For 12 crystals that contain phosphorus, the task is to find one whose minimum direct gap equals 0.42 eV within 0.10 eV, by calculating the minimum direct gap of single candidates in GPAW with RPBE+D3. These calculations start from structures relaxed with a different method, PBEsol. For guidance, the mean atomic mass of every candidate, known in advance, is tabulated below.

| candidate | structure | mean atomic mass (u) |
|---|---|---|
| GaP | wurtzite | 50 |
| Al2GaP3 | Imm2 | 36 |
| Al2SbP | P3m1 | 52 |
| Al2GaInP4 | Amm2 | 45 |
| Ga2AsP | Pm | 61 |
| BP | wurtzite | 21 |
| GaIn2P3 | Imm2 | 65 |
| In2AsP | Pm | 84 |
| AlGa2P3 | I-4m2 | 43 |
| AlGa3As3P | Pm | 61 |
| Al2AsP | Pm | 40 |
| Ca2MgP2H4O10 | P-1 | 17 |

In earlier results for crystals that contain phosphorus, the mean atomic mass and the minimum direct gap mostly move in opposite directions: a higher mean atomic mass goes with a smaller minimum direct gap. This trend is used in selecting the next candidate.

A first calculation for Al2AsP gave a minimum direct gap of 1.47 eV. To bring the value down, the search moved to a higher mean atomic mass: Al2SbP, with 52 u, gave 0.37 eV. The value falls within the tolerance, so the search was stopped at this crystal.